For RuB4 (Pnnm), we look for the pressure at which the lattice parameter b comes to 5.519 Å, allowing 0.001 Å either way. We use PBE in VASP 6.6.1 for each calculation. One practical point before we go on: calculations can be done only at 0, 2, 4, 6 and 8 GPa.

The calculation at 0 GPa comes first and gives 5.539 Å. Our result is too high, so we need to move the setting. We know that pressure usually shortens the lattice parameters. That points us to 4 GPa, which gives 5.525 Å. A straight line through the last two runs reaches the target at about 5.7 GPa. The nearest setting available is 6 GPa, and it gives 5.518 Å. This result is within the tolerance, and we are done after three runs.